Setting the volume per atom of Al3Ga4InSb8 (R3m) by biaxial strain in the (10-10) plane

At what biaxial strain in the (10-10) plane does the volume per atom of Al3Ga4InSb8 (R3m) reach 30.56 Å³, within 0.07 Å³? Calculations with PBEsol in VASP answer this. The choice of setting is limited to -1.2, 0, +1.2 and +2.4 %.

The first run, at 0 %, gives 29.59 Å³.

So far the result is too low. We know that stretching a crystal usually gives it more volume. That points to +1.2 %, which gives 30.06 Å³.

A straight line through the last two runs reaches the target near +2.5 %. The nearest available setting is +2.4 %, which gives 30.54 Å³.

That is within the tolerance, so no further run is needed. Total: three runs.